Screening of crystals of space group P4_2/mcm for a target density

The question addressed is which of 10 crystals of space group P4_2/mcm has a density of 10.65 g/cm³, within 0.20 g/cm³. The density is calculated one candidate at a time with PBE in VASP.

For all candidates, the mean atomic mass is known in advance. The values are given in the following table.

```
candidate  mean atomic mass (u)
Ag3Sb2                   113.43
Ca2O                      32.05
CuH2                      21.85
GaSe4                     77.12
K                         39.10
Ba2ZnP2                   80.40
ScAl3F                    28.98
Tl                       204.38
C                         12.01
PdB3                      34.71
```

Earlier results for crystals of space group P4_2/mcm show that those with a higher mean atomic mass mostly have a higher density. This trend is used to guide the choice of candidates.

1. A first calculation was made for C, giving 2.07 g/cm³.
2. To bring the result up, a candidate with a higher mean atomic mass is needed. The next calculation is for Tl, with a mean atomic mass of 204.38 u, and gives 10.72 g/cm³.

Since this crystal meets the target, it is taken as the result of the search, which required two runs.